Worked example: which strain along [001] under uniaxial stress yields the wanted band gap for Si2N2O (Cmc2_1)

We want the strain along [001] under uniaxial stress at which Si2N2O (Cmc2_1) has a band gap of 6.997 eV. A deviation of up to 0.010 eV is acceptable. The calculations use G0W0@PBE in VASP. The geometries used here come from an earlier relaxation with PBEsol. The allowed settings are -1, 0, +1 and +2 %, and no others.

Step 1: run at 0 %. The value is 7.090 eV.

The result is above the target. To learn which way the value moves, we run at +1 %. This gives 7.003 eV.

The result at +1 %, 7.003 eV, is close enough to 6.997 eV. We stop after two runs.